## Volume per atom among crystals of space group R3m

Out of 10 crystals of space group R3m, we want the one with a volume per atom of 18.56 Å³, within 0.80 Å³. Calculations use SevenNet-0 in SevenNet and treat one candidate at a time.

The table lists the mean atomic mass of the candidates, which is known in advance.

```
candidate  mean atomic mass (u)
Ga3In2Sb5                104.76
Al2SbAs                   62.66
V2GeC                     46.63
SiGe9                     68.18
NaTiO2                    25.71
HfTi3NbN5                 48.50
YSc2Al2N5                 30.28
Ga2SbN                    68.80
In2Cu                     97.73
CdHgTeS                  118.16
```

In earlier work on crystals of space group R3m, crystals with a higher mean atomic mass mostly had a larger volume per atom. We rely on this trend, within crystals of space group R3m, to pick the next candidate.

Starting with Ga3In2Sb5, we find a volume per atom of 32.61 Å³. The value exceeds the target. Next is HfTi3NbN5, with a lower mean atomic mass, namely 48.50 u. The calculation gives 10.33 Å³. The linear estimate through the last two points is a mean atomic mass of about 69.28 u. We calculate Ga2SbN, whose mean atomic mass of 68.80 u is closest, and get 18.86 Å³. So this is the crystal we were looking for.